### Adjusting strain along [010] under uniaxial stress to reach a target volume per atom in AlGa2As3 (Imm2)

For AlGa2As3 (Imm2), the question is which strain along [010] under uniaxial stress gives a volume per atom of 23.86 Å³, with a tolerance of 0.01 Å³. The runs use PBE in Quantum ESPRESSO 7.5. Calculations are available only at -0.8, 0, +0.8 and +1.6 %.

The first run, at 0 %, gives 23.67 Å³. The value found up to this point is too low. Stretching a crystal usually gives it more volume, so the search moves to +0.8 %, where the result is 23.77 Å³. On a straight line through the last two runs, the target falls at roughly +1.52 %. The next run is therefore at +1.6 %, which gives 23.86 Å³. Since the value is now within the tolerance, no further runs are needed. The search took three runs in all.